Tuning the lattice parameter a of MnGeO3 (R-3) by pressure

This workflow looks for the pressure that brings the lattice parameter a of MnGeO3 (R-3) to 5.0188 Å, allowing a deviation of 0.0060 Å, and answers the question with rigid-ion Morse calculations in LAMMPS. Calculations are limited to a fixed set of settings, namely 0, 5, 10, 15 and 20 GPa.

The search begins at 5 GPa, where the calculation gives 4.9836 Å. The value obtained so far is too low. Because pressure usually shortens the lattice parameters, the search moves to 0 GPa, which gives 5.0215 Å. This meets the target within the allowed tolerance, and the search ends with two runs in total.